**A screen of crystals of three elements for a chosen volume per atom**

We search 9 crystals of three elements for a volume per atom of 22.75 Å³, within 0.50 Å³, and calculate the volume per atom for one candidate at a time with r2SCAN+D3(BJ) in the unnamed plane-wave code. The following table gives the mean atomic mass for each candidate, which is known before the search.

| candidate | mean atomic mass (u) |
|---|---|
| GaBP2 (Cm) | 35.6 |
| TiSiO4 (P-6m2) | 23.3 |
| SiGeO4 (I4_1/a) | 27.5 |
| TiTaSe4 (P-6m2) | 90.8 |
| ZnBe3Se4 (P-43m) | 51.0 |
| Cd3TeS2 (I-4m2) | 88.2 |
| WSeS (P-6m2) | 98.3 |
| Sn4Se7S (Cm) | 88.3 |
| Bi5SbTe9 (Cm) | 154.3 |

To choose the next candidate, I rely on earlier results for crystals of three elements: those with a higher mean atomic mass mostly have a larger volume per atom.

The first candidate is GaBP2, and its volume per atom is 15.31 Å³.

Because the result is too low, we move to a higher mean atomic mass and choose Cd3TeS2 (88.2 u). Its result is 27.93 Å³.

From a linear estimate based on the last two results, we expect the target near a mean atomic mass of 66.6 u. The nearest remaining candidate is ZnBe3Se4, at 51.0 u, which yields 18.22 Å³.

The search toward the target of 22.75 Å³ ends without a match. Based on the results and the rule I follow, the mean atomic mass should lie between 51.0 u and 88.2 u, but none of the candidates I have not yet tried falls there. The closest value belongs to ZnBe3Se4: 18.22 Å³.